The aim was a net spin moment per atom of 0.78 μB for CoRu (R-3m), to within 0.01 μB, by adjusting the thickness of a film with (11-20) faces. The calculations used PBEsol in SIESTA. It should be said that the calculations are restricted to 3.9, 5.2, 6.5 and 7.7 Å.

At 6.5 Å, the calculation gives 0.73 μB.

This falls short of the target. To find out which direction raises it, a second run at 5.2 Å was made, giving 0.74 μB.

Going further in the same direction, at 3.9 Å, the result was 0.78 μB.

The result is within the tolerance, which ends the search after three runs.